### Screening of crystals of four elements by formation energy

To find which of 12 crystals of four elements has a formation energy of −0.42 eV/atom within 0.09 eV/atom, calculations with PBEsol in VASP 6.6.1 were carried out candidate by candidate. Earlier calculations have provided the volume per atom for each candidate. These values are given below.

| candidate | volume per atom (Å³) |
|---|---|
| La2Al2InSb (Imm2) | 26.15 |
| AgAu2PdPt2 (Amm2) | 15.80 |
| SiGeSn2Te8 (P-42m) | 31.34 |
| Sc2Al2GaAs5 (Imm2) | 24.67 |
| Zr2HfNbO8 (P2/m) | 10.58 |
| Cr3WMo2N6 (Cm) | 8.95 |
| Mg3Zn2CuO6 (Cm) | 11.76 |
| Cd6TeSe3S2 (Pm) | 27.95 |
| KAl4IO6 (P6/mmm) | 20.11 |
| Cr2Hg4As3I3 (Pm) | 30.09 |
| In2CuAuSn4 (P-3m1) | 24.40 |
| Sc2ZnGeN4 (P-6m2) | 12.15 |

For crystals of four elements, earlier results indicate that the formation energy is mostly higher where the volume per atom is larger. This was taken into account when the candidates were chosen. For Zr2HfNbO8, the first candidate, the calculation gave −3.26 eV/atom. As the value fell short of the target, Cr2Hg4As3I3, whose volume per atom is larger at 30.09 Å³, was calculated next and gave 0.03 eV/atom. By a linear estimate from the two latest results, the target corresponds to a volume per atom of about 27.42 Å³. The closest remaining candidate, Cd6TeSe3S2 at 27.95 Å³, yielded −0.53 eV/atom. The search for a crystal with a target of −0.42 eV/atom ended without success. It was inferred from the results and from the guiding rule that the volume per atom of such a crystal should lie between 27.95 Å³ and 30.09 Å³. No untried candidate was available in this range, and the closest result recorded was Cd6TeSe3S2's, at −0.53 eV/atom.